## A target band gap among crystals that contain phosphorus

The question: which of 10 crystals that contain phosphorus has a band gap of 0.495 eV, within 0.060 eV? The band gap is calculated with r2SCAN+D3(BJ) in VASP, for one candidate at a time. The structures were relaxed beforehand with PBEsol.

We start from the mean atomic mass, which is known for all candidates:

| candidate | mean atomic mass (u) |
|---|---|
| In5As3P2 (Cm) | 86 |
| Cu3BiP (Pmm2) | 86 |
| Al3SbAsP (P3m1) | 51 |
| In2SbP (R3m) | 96 |
| Al2GaSbP2 (Cm) | 51 |
| Al5As3P2 (Cm) | 42 |
| In2AsP (R3m) | 84 |
| Mg6SbAs2P (Fmm2) | 45 |
| Ga5As3P2 (Cm) | 64 |
| AlBiAsP (P3m1) | 85 |

We use a rule from earlier results for crystals that contain phosphorus. A higher mean atomic mass usually comes with a smaller band gap. This guides the choice. Start with Al5As3P2. The calculated band gap is 1.781 eV. Too high. The next candidate should have a higher mean atomic mass. We take In2AsP (84 u), which gives 0.564 eV. That is too high. So we pick a crystal with a higher mean atomic mass: In5As3P2, whose mean atomic mass is 86 u. It gives 0.482 eV. This is the crystal we were looking for.